Selecting from crystals that contain lutetium a crystal with a required formation energy

The target is a formation energy of -3.2585 eV/atom, within 0.1000 eV/atom, among 11 crystals that contain lutetium. Calculations with PBE in GPAW 26.7.0 were done for one candidate at a time. The volume per atom of each candidate is already known from earlier calculations and is listed in the table below.

```
candidate     structure  volume per atom (Å³)
LuAsO4         I4_1/amd                13.139
LuMgAlO4           I4mm                11.172
Lu2MgC2           P-3m1                15.273
LuOF               R-3m                12.777
LuInAu2         Heusler                20.824
LuY             WC type                30.998
LuHgSn     half-Heusler                27.511
LuNbO4             Cmmm                13.046
SrLuCuS3           Cmcm                21.418
LaLuAl2O6          Imm2                10.810
LuInSn             Imma                25.978
```

Previous results indicate that, for crystals that contain lutetium, those with a larger volume per atom tend to have a higher formation energy as well. I used this to select the candidates.

The calculation for LuMgAlO4, the first candidate, gives -2.3514 eV/atom.

The value is above the target, so the next candidate has a smaller volume per atom. This is LaLuAl2O6 (10.810 Å³), which gives -3.2010 eV/atom.

This is within the tolerance, so this crystal is the one that was being looked for.